# Search among crystals that contain tantalum for a given density of states near the Fermi level

This search covers 14 crystals that contain tantalum. The target density of states near the Fermi level is 0.299 states/eV per atom, within 0.020 states/eV per atom. Candidates are calculated one after the other with PBEsol in the unnamed code.

Earlier calculations give the mean nearest-neighbour distance of each candidate. The table lists them.

| candidate | mean nearest-neighbour distance (Å) |
|---|---|
| Ta3Sb2 (R-3m) | 2.85 |
| Hf2TaNbC4 (Pmmm) | 2.21 |
| TiTaNbRu3 (P4mm) | 2.65 |
| TaPt6Mo (P-6m2) | 2.72 |
| TiTa3C4 (Cmmm) | 2.20 |
| TaSi3C4 (Cm) | 1.79 |
| TaNb3C4 (R-3m) | 2.22 |
| TaAl (P-3m1) | 2.81 |
| TaWMo2N4 (Pmm2) | 2.16 |
| TaWMoC2 (R3m) | 2.13 |
| TiTa2W (Heusler) | 2.79 |
| TaO2 (P4_2/mnm) | 2.01 |
| Ta2PtW (P4/mmm) | 2.78 |
| TaNbSi (P3m1) | 2.54 |

For crystals that contain tantalum, earlier results link mean nearest-neighbour distance and density of states near the Fermi level. A larger mean nearest-neighbour distance mostly comes with a higher density of states near the Fermi level. The choice below follows this.

First candidate: Hf2TaNbC4. Its density of states near the Fermi level comes out at 0.397 states/eV per atom.

The result is too high. Next is a crystal with a smaller mean nearest-neighbour distance: TaWMo2N4, with 2.16 Å. It gives 0.469 states/eV per atom.

TaWMo2N4 moved the value away from the target, against the rule of thumb. The mean nearest-neighbour distance alone does not decide the result. The search continues. Since the result is too high, the next candidate has a smaller mean nearest-neighbour distance. This is TaO2, at 2.01 Å, and it gives 0.406 states/eV per atom.

The last result is too high, so the search moves to a smaller mean nearest-neighbour distance. TaSi3C4 (1.79 Å) gives 0.285 states/eV per atom.

It meets the target of 0.299 states/eV per atom within the tolerance. The search stops after four runs.